We are looking for a crystal with a surface energy of 0.34 J/m², give or take 0.03 J/m², among 11 films with (110) faces. Each candidate is calculated in turn with PET-MAD-S 1.6+D3(BJ), using UPET 0.3.1.

For each candidate, the mean nearest-neighbour distance from previous calculations is listed below.

| candidate | crystal structure | film | mean nearest-neighbour distance (Å) |
|---|---|---|---|
| GaP(110) | zinc blende | 5.8 Å | 2.325 |
| Ba2S3(110) | I4_1md | 4.3 Å | 2.619 |
| NaBr(110) | rock salt | 16.7 Å | 2.903 |
| ZrGeTe4(110) | Cmc2_1 | 7.7 Å | 2.724 |
| GaCuS2(110) | I-42d | 5.7 Å | 2.219 |
| AlAs(110) | zinc blende | 8.1 Å | 2.424 |
| Na3Li3I2Cl4(110) | P2/m | 10.4 Å | 2.466 |
| AlAgTe2(110) | I-42d | 6.6 Å | 2.611 |
| SrCaSbI(110) | P4/mmm | 6.6 Å | 3.172 |
| HgSe(110) | zinc blende | 10.9 Å | 2.625 |
| YScInN3(110) | I4mm | 4.7 Å | 2.224 |

Among films with (110) faces, a larger mean nearest-neighbour distance has mostly gone with a lower surface energy in earlier results. The search uses this as a guide.

The first candidate is NaBr(110), and its surface energy comes out as 0.43 J/m². As the result is above the target, the next candidate should have a larger mean nearest-neighbour distance. SrCaSbI(110), at 3.172 Å, comes out at 0.35 J/m². This crystal meets the target of 0.34 J/m², so no further candidates need checking.